Locating a prescribed mean nearest-neighbour distance within crystals of three elements

Among 14 crystals of three elements, one with a mean nearest-neighbour distance of 2.93 Å, within 0.04 Å, is wanted. Calculations with PET-OMat-S in UPET 0.3.1 treat one candidate at a time. We know the mean atomic mass of all candidates beforehand. It is given in the table.

\begin{tabular}{lrr}
\hline
candidate & structure & mean atomic mass (u) \\
\hline
Ga6AsN5 & P31m & 46.94 \\
MgZn2Cu & Heusler & 54.65 \\
HfTiC2 & C2/m & 62.59 \\
NbAl2Co & I-4m2 & 51.45 \\
Al3CuRu2 & P4/mmm & 57.77 \\
ZnPbTe2 & R-3m & 131.94 \\
VIn3O6 & R3 & 49.14 \\
LaZnAg & P-6m2 & 104.05 \\
TaNbO5 & Cmcm & 50.55 \\
Zn7SeS6 & Imm2 & 52.07 \\
LiCuS & half-Heusler & 34.18 \\
Na2TaO3 & C2/m & 45.82 \\
Co3Pt2Si10 & I4/mmm & 56.52 \\
Al2NiRh & P4/mmm & 53.89 \\
\hline
\end{tabular}

Among crystals of three elements, a higher mean atomic mass has mostly gone with a larger mean nearest-neighbour distance in earlier results. The search uses this to choose among the candidates.

A first calculation for TaNbO5 gives a mean nearest-neighbour distance of 1.93 Å. The result falls short of the target. We therefore turn to ZnPbTe2, whose mean atomic mass of 131.94 u is higher. Its value is 3.01 Å. The next candidate, LaZnAg, has a lower mean atomic mass of 104.05 u, since the last result was too high. It gives 2.93 Å. This lies within the tolerance. This crystal is the one that was sought.